We need the biaxial strain in the (001) plane that brings the volume per atom of In4SbAs3 (Cm) to 29.794 Å³, within 0.050 Å³. Runs are made with PBEsol in VASP. The run grid is fixed at -1, 0, +1 and +2 %. Points between these settings cannot be run.

Start at -1 %. Result: 29.454 Å³. It is known that stretching a crystal usually gives it more volume. The value is too low, so +1 % is the next setting. It gives 30.093 Å³. A linear estimate puts the target near +0.1 %. The run at 0 %, the nearest available, gives 29.785 Å³. That meets the target of 29.794 Å³ within the tolerance. No further runs are needed.